Calculations with PBE0 in PySCF are used to find the strain along [100] under uniaxial stress at which the minimum direct gap of Si2Ge (C2/m) comes to 2.23 eV, within 0.01 eV. Before these calculations, the crystal structures were relaxed with PBEsol. The available runs cover 0, +1.2, +2.4 and +3.6 % and nothing in between.

We start at 0 % and obtain 2.41 eV. An extreme setting was tried first, and the result was too high. The settings on the far side of it do not exist, so the search turns to +1.2 %. This run gives 2.33 eV. Treating the change between the last two runs as linear, we expect the target near +2.7 %. The run at +2.4 %, the nearest available, gives 2.23 eV. The value meets the target of 2.23 eV within the tolerance. The search is complete after three runs.

For reference, the runs appear below in the sequence in which they were made.

```
strain (%)	minimum direct gap (eV)
0	2.41
1.2	2.33
2.4	2.23
```